Among 11 crystals of space group I-4, we look for one with an elastic constant C13 of 26.3 GPa, within 2.0 GPa, calculating the elastic constant C13 with PBE in VASP for one candidate at a time.

Each candidate's volume per atom is already available from earlier calculations, and we list these values here.

```
candidate   volume per atom (Å³)
Mg2SiSnN4                 12.474
Al2CuAgS4                 20.145
Ga2CdSe4                  27.015
MgZnCd2Se4                27.389
Li2CdSiTe4                31.720
Si9Ge                     20.717
CsLiTeO4                  21.354
GaPO4                     15.604
GaInCdSe4                 28.387
MgZnCd2S4                 23.701
Ga2HgSe4                  27.167
```

In earlier results for crystals of space group I-4, candidates with a larger volume per atom mostly had a lower elastic constant C13, so we let the volume per atom steer the search. Calculating Li2CdSiTe4 first, we find an elastic constant C13 of 21.8 GPa. The value lies below the target, so we move to GaInCdSe4, whose smaller volume per atom of 28.387 Å³ should help. It gives 20.9 GPa. The rule of thumb fails for GaInCdSe4, whose result moved away from the target. The volume per atom is clearly not all that counts, but we keep going. To bring the result up, we pick a crystal with a smaller volume per atom, namely Ga2HgSe4 (27.167 Å³), and obtain 25.3 GPa. The result falls within the tolerance, so this is the crystal the search was after.